The target is a density of 3.473 g/cm³ for AlB2AsP2 (P3m1), within 0.009 g/cm³. We calculate with PBEsol in the unnamed plane-wave code to locate the biaxial strain in the (10-10) plane that gives it. Runs are available at 0, +1, +2 and +3 % and at no other setting.

At 0 %, the first calculation yields 3.540 g/cm³. With the value too high, the study turns to the side that the physics favours, because stretching a crystal usually lowers its density. It runs +2 % and obtains 3.444 g/cm³. Drawing a straight line through the last two results places the target near +1.4 %. We take +1 %, the nearest setting we can use, and obtain 3.490 g/cm³. No available setting meets the tolerance. The neighbouring settings +1 % and +2 % bracket the target of 3.473 g/cm³, yet both miss it. Of the two, +1 % comes closest at 3.490 g/cm³. Linear interpolation places the target at about +1.4 %.

The table below lists every run described above, in the order we carry them out.

```
strain (%)  density (g/cm³)
0                     3.540
2                     3.444
1                     3.490
```